Selection among crystals that contain manganese of a crystal with a prescribed density

The following question is considered: which of 9 crystals that contain manganese has a density of 11.1 g/cm³, within 0.3 g/cm³? The density is obtained with MACE-MPA-0 in MACE 0.3.16, one candidate after another.

The mean atomic mass of each candidate is already known and is listed in the table below.

| candidate | structure | mean atomic mass (u) |
|---|---|---|
| MgMnSeS | R3m | 48 |
| Mn2PbTe2Se | Imm2 | 109 |
| MnFeNiPt | Pmm2 | 91 |
| Li2NbMnO4 | Imma | 28 |
| Mn3Co2Ni7 | P2/m | 58 |
| Sr2TiMnO6 | P4/mmm | 37 |
| KYMn2O6 | P-6m2 | 33 |
| MnCoOsSi | F-43m | 83 |
| KMnCuCl6 | P312 | 41 |

In earlier results for crystals that contain manganese, the density mostly rises with the mean atomic mass, a higher mean atomic mass going with a higher density. This trend guides the selection.

1. The search begins with Sr2TiMnO6, and its density is found to be 5.2 g/cm³.
2. To raise the result, a crystal with a higher mean atomic mass is required, and MnFeNiPt, with 91 u, is selected. It gives 11.5 g/cm³.
3. From a straight line through the two most recent results, a mean atomic mass of about 88 u is expected to meet the target. The next candidate is MnCoOsSi, whose mean atomic mass of 83 u comes closest, and the result is 11.3 g/cm³.

With this, the crystal that was sought has been found.